# Which strain along [001] under uniaxial stress gives SiC (zinc blende) the wanted mean nearest-neighbour distance

At which strain along [001] under uniaxial stress does the mean nearest-neighbour distance of SiC (zinc blende) reach 1.893 Å, within 0.001 Å? We answer this with EDIP calculations in LAMMPS 22 Jul 2025. The choice of settings is limited to -2.4, -1.2, 0, +1.2 and +2.4 %.

We start at 0 % and obtain 1.889 Å.

It is known that stretching a crystal usually moves its atoms apart. The value so far is too low, so the next run uses +1.2 %, with a result of 1.893 Å.

This falls within the tolerance. The search is complete after two runs.